In this section, the biaxial strain in the (0001) plane was sought at which the mean nearest-neighbour distance of HfV2SiC2 (P3m1) reached 2.1843 Å to within 0.0010 Å. The runs were made with PBE in GPAW 26.7.0. No settings other than -3.6, -2.4, -1.2 and 0 % could be used for the runs.

At 0 %, the first calculation yielded 2.1925 Å. The value obtained so far was too high. Since stretching a crystal usually moves its atoms apart, the next run used -2.4 %, which gave 2.1763 Å. A linear estimate from the last two runs placed the target near -1.2 %. The run was made at the nearest available setting, -1.2 %, and gave 2.1841 Å. With this value inside the tolerance, the search was complete after three runs.

The runs described above are listed in the table below in the order in which they were carried out.

| strain (%) | mean nearest-neighbour distance (Å) |
|---|---|
| 0 | 2.1925 |
| -2.4 | 2.1763 |
| -1.2 | 2.1841 |